**Step by step: choosing the strain along [0001] under uniaxial stress for a wanted maximum zone-centre phonon frequency without LO shift in TaN (WC type)**

Using PBEsol in CP2K 2026.2, we will search for the strain along [0001] under uniaxial stress at which the maximum zone-centre phonon frequency without LO shift of TaN (WC type) comes to 515.39 cm⁻¹, allowing a deviation of 3.00 cm⁻¹. You cannot pick any value you like here. Runs are possible at 0, +1.2, +2.4 and +3.6 %, and at no other settings.

To begin, a run at 0 % yields 557.60 cm⁻¹. With the first run at the end of the range and its value too high, the settings on one side are all that is left. The run with +2.4 % gives 515.64 cm⁻¹. Since this lies within the tolerance, no further runs are needed.